**Screening crystals that contain nickel for a chosen formation energy**

Here is a search problem. Which of these 12 crystals that contain nickel has a formation energy of -0.5582 eV/atom to within 0.0200 eV/atom? We answer it with GPAW 26.7.0 at the PBEsol level, one candidate after another. For each candidate, the mean nearest-neighbour distance is known from earlier calculations and is shown in the table.

| candidate | mean nearest-neighbour distance (Å) |
|---|---|
| NiPtSiGe (P4mm) | 2.441 |
| Ni6Pd2SiGe7 (Pm) | 2.349 |
| CdNiTe2 (R-3m) | 2.712 |
| NiSiGe (half-Heusler) | 2.400 |
| In2NiS4 (spinel) | 2.329 |
| Ni3Sn (Fm-3m) | 2.531 |
| Sr3Zr3Co2Ni2 (Cm) | 2.577 |
| MnNiRuGe (F-43m) | 2.539 |
| CoNiSi (Pnma) | 2.289 |
| Co2NiPd (P4/mmm) | 2.484 |
| ZnNiSn2 (P-3m1) | 2.552 |
| NiCuAu2Sn2 (Immm) | 2.668 |

For crystals that contain nickel, earlier results show the mean nearest-neighbour distance and the formation energy mostly rising together, so a larger mean nearest-neighbour distance suggests a higher formation energy. That guides our choice.

We start with In2NiS4, which gives -0.4495 eV/atom.

That's above the target. Next is CoNiSi, whose mean nearest-neighbour distance is smaller at 2.289 Å, and it gives -0.5573 eV/atom.

That matches the target of -0.5582 eV/atom, so the search ends with this crystal.